Zn6WTeN8 (Pm), minimum direct gap. Want 2.77 eV, within 0.01 eV. Will scan strain along [001] under uniaxial stress. HSE06@PBE calculations in GPAW 26.7.0. Structures were relaxed beforehand with a different method, PBEsol. We can compute at -2.4, -1.2, 0, +1.2 and +2.4 % and at no other settings.

First run at +1.2 %: 2.65 eV. Too low. Probe at +2.4 % to find the direction. It gives 2.59 eV.

By a straight line through the last two points, the target lies at about -1.2 %. The run at -1.2 %, the closest setting available, gives 2.74 eV. A line through the last two points hits the target near -1.9 %. Closest option is -2.4 %. Got 2.77 eV. This meets the target of 2.77 eV. Done after four runs.

Table of runs, in order:

<table>
<tr><th>strain (%)</th><th>minimum direct gap (eV)</th></tr>
<tr><td>1.2</td><td>2.65</td></tr>
<tr><td>2.4</td><td>2.59</td></tr>
<tr><td>-1.2</td><td>2.74</td></tr>
<tr><td>-2.4</td><td>2.77</td></tr>
</table>